We have 11 crystals that contain gallium and want the one whose minimum optical phonon frequency is 44.80 cm⁻¹, give or take 3.00 cm⁻¹. Each candidate is calculated separately with r2SCAN in the unnamed code.

Earlier calculations give the following bulk moduli for the candidates:

```json
[
  {"candidate": "Ga3InSb4", "structure": "P3m1", "bulk modulus (GPa)": 48.07},
  {"candidate": "ScAl2GaSb4", "structure": "P4/mmm", "bulk modulus (GPa)": 62.27},
  {"candidate": "AlGa2In3N6", "structure": "P31m", "bulk modulus (GPa)": 162.80},
  {"candidate": "GaBP2", "structure": "P3m1", "bulk modulus (GPa)": 113.04},
  {"candidate": "GaCuO2", "structure": "P6_3/mmc", "bulk modulus (GPa)": 174.85},
  {"candidate": "Ga3InSb4", "structure": "Amm2", "bulk modulus (GPa)": 49.43},
  {"candidate": "LuAlGa2O6", "structure": "R3", "bulk modulus (GPa)": 199.72},
  {"candidate": "GaInS3", "structure": "R3c", "bulk modulus (GPa)": 80.85},
  {"candidate": "AlGaInAs3", "structure": "Cm", "bulk modulus (GPa)": 68.07},
  {"candidate": "Al2GaInSb4", "structure": "P-4m2", "bulk modulus (GPa)": 52.01},
  {"candidate": "AlGa3In2N6", "structure": "P3m1", "bulk modulus (GPa)": 173.37}
]
```

A rule of thumb from earlier work on crystals that contain gallium: where the bulk modulus is higher, the minimum optical phonon frequency is mostly higher. This guides the choice here.

Starting with GaInS3, the result is 62.73 cm⁻¹. The result is above the target, so I moved to a crystal with a lower bulk modulus, namely Al2GaInSb4 (52.01 GPa). That gives 44.63 cm⁻¹. So this crystal is the one, found after two runs.